Locating the biaxial strain in the (001) plane at which Nb6InPb (Pm-3) attains a given in-plane stress

We sought the biaxial strain in the (001) plane at which the in-plane stress of Nb6InPb (Pm-3) reaches -8.0 GPa to within 0.7 GPa, using PET-OMAD-S calculations in UPET 0.3.1. Runs are available at -3, -1.5, +1.5 and +3 % and at no other settings.

At +3 %, the initial run gave a value of 6.0 GPa.

The next setting, -1.5 %, was selected on physical grounds: the value so far was too high, and more stretching needs more tensile stress. This run gave -3.6 GPa.

From a linear estimate through the last two runs, the target should be reached at roughly -3.6 %. At -3 %, the closest accessible setting, the value was -8.1 GPa.

With this value inside the tolerance, the search was concluded.